## Finding the biaxial strain in the (0001) plane that gives In2SeS (P-6m2) a desired minimum direct gap

For In2SeS (P-6m2), the biaxial strain in the (0001) plane is sought at which its minimum direct gap comes to 0.81 eV, within 0.04 eV, by means of r2SCAN+D3(BJ) calculations performed with GPAW. Calculations are available only at -2, -1, 0, +1 and +2 %, so the answer can be given only in terms of these settings.

The search begins at 0 %, where the calculation yields 0.98 eV.

This value is above the target, and to find out which way to proceed a second run is made at -2 %, which gives 1.36 eV.

From a straight line through the last two results, the target should be reached at about +0.9 %, and the run at the nearest available setting, +1 %, yields 0.80 eV.

Since this agrees with the target of 0.81 eV within the tolerance, no further runs are needed.